The search determines the biaxial strain in the (100) plane at which the density of Ni3PdSi2Ge2 (Pm) reaches 7.63 g/cm³ to within 0.01 g/cm³, using LDA calculations in SIESTA 5.4.2. Results are available solely for 0, +0.8, +1.6 and +2.4 %.

The search starts at 0 %, with 7.76 g/cm³.

With the current value too high, the search moves to +1.6 %, because stretching a crystal usually lowers its density. This setting gives 7.63 g/cm³.

This meets the target within the tolerance and concludes the search.